**Selecting from phosphorus-doped crystals that contain carbon by change in volume per atom**

Among 9 phosphorus-doped crystals that contain carbon, which one has a change in volume per atom of 4.7 %, within 0.2 %? To answer this, we calculate the change in volume per atom with PET-OMat-S+D3(BJ) in UPET, one candidate after another. Earlier calculations give the distance to the site's neighbours for every candidate. The following table lists them.

| candidate | crystal structure | defect | mean distance to neighbours (Å) |
|---|---|---|---|
| SiC | P6_3mc | P-doped, cell of 32 atoms | 2.1245 |
| NaAlH2CO5 | Imma | P-doped, cell of 40 atoms | 1.7641 |
| Al2CS | R3m | P-doped, −3.6% biaxial strain in the (0001) plane, cell of 28 atoms | 2.2634 |
| Zr3Si5C8 | P-4 | P-doped, cell of 32 atoms | 1.8610 |
| C | diamond | P-doped, cell of 54 atoms | 1.6945 |
| Si5SnC6 | Cm | P-doped, cell of 24 atoms | 2.2041 |
| Ti2CO2 | I-4m2 | P-doped, cell of 25 atoms | 2.4975 |
| SiC3 | R3m | P-doped, −0.75% biaxial strain in the (0001) plane, cell of 28 atoms | 1.9357 |
| AgBC4N4 | P-43m | P-doped, cell of 40 atoms | 1.5416 |

The choice is guided by a trend. For phosphorus-doped crystals that contain carbon, those with a larger distance to the site's neighbours mostly show a larger change in volume per atom.

The search starts with P-doped C, which gives 2.4 %. The value is too low. A larger distance to the site's neighbours is called for, so P-doped SiC comes next (2.1245 Å). The result is 3.5 %. Too low. We move to a larger distance to the site's neighbours and select P-doped Si5SnC6, with 2.2041 Å. There the value is 4.7 %. This is the crystal we were looking for.